# On the pressure needed for a given lattice parameter c in LaNi2Sn2 (I4/mmm)

The question here is the pressure at which LaNi2Sn2 (I4/mmm) attains a lattice parameter c of 10.1578 Å, within 0.0100 Å, and it is answered by calculations with LDA in CP2K. Runs could be performed at 0, 2, 4 and 8 GPa and at no other settings.

Starting at 8 GPa, the value obtained is 10.0458 Å. The value so far was too low. Since pressure usually shortens the lattice parameters, the next run moved to 2 GPa, which gave 10.2181 Å. By a linear estimate from the last two runs, the target lies at about 4.1 GPa. At 4 GPa, the nearest setting available, the value is 10.1558 Å. Since this is within the tolerance of the target value, the search was complete after three runs.